**Finding the biaxial strain in the (0001) plane that gives Mn2FeTe3 (R-3c) a target maximum atomic spin moment**

At which biaxial strain in the (0001) plane does the maximum atomic spin moment of Mn2FeTe3 (R-3c) reach 3.124 μB, within 0.030 μB? We answer this with PBEsol calculations in VASP. Only -3, -1.5, 0, +1.5 and +3 % can be chosen as settings for a run.

The starting run at 0 % comes out at 2.952 μB. The value is below the target, but one run does not show the direction. So we try +3 %, which gives 3.247 μB. Drawing a straight line through the last two points, we expect the target at about +1.7 %. At +1.5 %, the nearest setting we can use, the result is 3.135 μB. With this, we are within the tolerance of the target, and no further runs are needed.